**Finding a crystal with the right net spin moment per atom among crystals that contain platinum**

We have 14 crystals that contain platinum and want the one whose net spin moment per atom is 0.77 μB, within 0.06 μB. Each candidate gets its own PBEsol calculation in FLEUR, one after another.

Earlier calculations provide the density of states near the Fermi level for all of the candidates, collected in this table:

<table>
<tr><th>candidate</th><th>structure</th><th>DOS within 0.2 eV of the Fermi level (states/eV per atom)</th></tr>
<tr><td>Fe3Ni2Pt</td><td>Cmmm</td><td>0.6</td></tr>
<tr><td>Co2NiPt4Ir</td><td>P4/mmm</td><td>1.6</td></tr>
<tr><td>MnFeCo2Pt4</td><td>Pmm2</td><td>0.9</td></tr>
<tr><td>Mn2Zn4FePt</td><td>Pmmm</td><td>0.6</td></tr>
<tr><td>Fe2CoPt</td><td>Pmmm</td><td>1.1</td></tr>
<tr><td>Fe2Ni3Pt3</td><td>Pmm2</td><td>0.8</td></tr>
<tr><td>Ag2PtIr</td><td>P4/mmm</td><td>1.2</td></tr>
<tr><td>Fe5Co2Ni2Pt</td><td>P4/mmm</td><td>1.1</td></tr>
<tr><td>Mn2NiPt</td><td>Cmmm</td><td>0.6</td></tr>
<tr><td>MnCo2Ni4Pt</td><td>Pmm2</td><td>1.5</td></tr>
<tr><td>Fe2NiPt</td><td>Cmmm</td><td>0.6</td></tr>
<tr><td>Fe6CoPt</td><td>P4/mmm</td><td>0.6</td></tr>
<tr><td>FeNiPt2</td><td>P-6m2</td><td>1.1</td></tr>
<tr><td>Fe3NiCuPt</td><td>Pm</td><td>0.9</td></tr>
</table>

Earlier results for crystals that contain platinum show that a higher density of states near the Fermi level mostly goes with a smaller net spin moment per atom, and we use that to pick the next candidate. The first calculation is for Fe2CoPt, and the result is 1.81 μB. We're above the target, so we pick Co2NiPt4Ir, whose density of states near the Fermi level of 1.6 states/eV per atom is higher. That gives 0.54 μB. The linear estimate from the last two results is a density of states near the Fermi level of about 1.5 states/eV per atom. Of those left, MnCo2Ni4Pt is nearest, with 1.5 states/eV per atom, and it comes out at 1.01 μB. We were aiming for 0.77 μB, and combining everything computed so far with the rule we searched by, the wanted crystal should have a density of states near the Fermi level between 1.5 states/eV per atom and 1.6 states/eV per atom. The trouble is that no untried candidate lies in that range. Across three runs, the closest value was 0.54 μB, for Co2NiPt4Ir.